For NbN (NiAs type), we want the pressure that gives a density of 8.68 g/cm³ within 0.02 g/cm³. Calculations with PBEsol in GPAW 26.7.0 settle this. The set of possible settings is limited to 0, 5, 10, 15 and 20 GPa.

Starting at 0 GPa, we get 8.56 g/cm³. Our value is too low. It is known that pressure raises the density. Following that, we try 10 GPa and obtain 8.80 g/cm³. A straight line through the last two runs reaches the target at about 5.0 GPa. The nearest available setting is 5 GPa, which gives 8.68 g/cm³. That is close enough to the target of 8.68 g/cm³, and the search stops.